## The pressure at which AlRh (CsCl type) reaches the wanted density

Our aim was to tune the pressure until the density of AlRh (CsCl type) came within 0.010 g/cm³ of 8.427 g/cm³. All runs were done in SIESTA with LDA. Only the settings 0, 1.5, 3 and 6 GPa were possible for the runs.

The first run, at 0 GPa, gives 8.365 g/cm³. Since pressure raises the density and our value was too low, it made sense to try 3 GPa next. That run gave 8.477 g/cm³. The linear estimate from the last two runs is about 1.7 GPa. We used 1.5 GPa, the nearest available setting, which gives 8.422 g/cm³. We stopped here, since this result is within the tolerance. In total the search took three runs.